The aim is to find the share of S replaced by Se at which the maximum zone-centre vibration frequency of ZnS (zinc blende) reaches 214.88 cm⁻¹, to within 6.00 cm⁻¹. Calculations with PET-MAD-S 1.6 in UPET 0.3.1 are used for this. Only the following settings can be calculated: 0, 25, 50, 75 and 100 %.

Starting at 50 % gives 295.50 cm⁻¹. Too high, but a single run cannot show which way to go. A second run at 25 % gives 306.16 cm⁻¹. Reversing direction, the next run at 75 % returns 280.51 cm⁻¹.

Not yet far enough, so the search continues to 100 %, which gives 211.15 cm⁻¹. The result is close enough to the target, and no further runs are needed. Between the runs, exactly 214.88 cm⁻¹ corresponds to about 98.7 % by interpolation.